Finding the biaxial strain in the (010) plane that gives Ti2SiGe (Pmma) a target mean nearest-neighbour distance

Here we search for the biaxial strain in the (010) plane that brings the mean nearest-neighbour distance of Ti2SiGe (Pmma) to 2.6070 Å within 0.0010 Å, using r2SCAN in VASP 6.6.1. Keep in mind that runs are possible only at -1, 0, +1 and +2 %.

Our first calculation is at -1 %. It gives 2.5880 Å. So far the result is too low. We know that stretching a crystal usually moves its atoms apart, and this tells us which side to move to. The next setting is 0 %, and it gives 2.6015 Å. The last step went the right way but not far enough, so we go further, to +1 %. This gives 2.6076 Å. That is within the tolerance, and the search ends here. By interpolation, the setting for exactly 2.6070 Å is about +0.90 %.

All the runs above appear in the table below, in the order in which they were performed.

| strain (%) | mean nearest-neighbour distance (Å) |
|---|---|
| -1 | 2.5880 |
| 0 | 2.6015 |
| 1 | 2.6076 |